The task is to find the biaxial strain in the (001) plane at which ThO2 (fluorite) has a static permittivity of 19.95, to within 0.20. The calculations use r2SCAN in the unnamed plane-wave code. Keep in mind that runs exist only for -2, -1, 0, +1 and +2 %, so the answer must be one of these settings.

At 0 %, the starting point, the result is 20.57. The value is above the target. One run alone does not show the direction, so we try +1 % next and obtain 21.77. Since the last step led away from the target, we try the other side, at -1 %, where the value is 19.59. The target of 19.95 lies between the results for -1 % and 0 %, which are neighbouring settings, but neither result is within the tolerance. The closer of the two is -1 %, at 19.59. A straight line between the two results reaches the target at about -0.6 %.